Question: at what pressure does the lattice parameter a of LaCoO3 (cubic perovskite) reach 3.762 Å, within 0.002 Å? I answered this with PBEsol calculations in GPAW. There are no runs outside 0, 2.5, 5 and 7.5 GPa, so intermediate settings cannot be checked.

At 2.5 GPa the result is 3.776 Å.

The value so far is too high. Since pressure usually shortens the lattice parameters, the next setting to try is 5 GPa, which gives 3.762 Å.

The target was 3.762 Å, and this result is within the tolerance, which ends the search.